This search targets a density of 7.57 g/cm³, within 0.30 g/cm³, for LuN (rock salt). The variable is the share of Lu replaced by Ti, and PBEsol calculations in VASP 6.6.1 supply each value. Only the settings 0, 25, 50, 75 and 100 % enter the calculations, so the answer must come from among them.

We begin at 0 % and obtain 12.02 g/cm³. With the first run at the edge of the range and its value too high, every remaining candidate lies on one side. The search turns to 25 % and obtains 10.81 g/cm³. A straight line through the last two runs reaches the target at about 92 %. The nearest available setting is 100 %, and it gives 5.52 g/cm³. The two most recent runs define a straight line that meets the target at about 71 %. The run at 75 %, the nearest available setting, gives 7.62 g/cm³. The value now falls within the tolerance, which ends the search after four runs.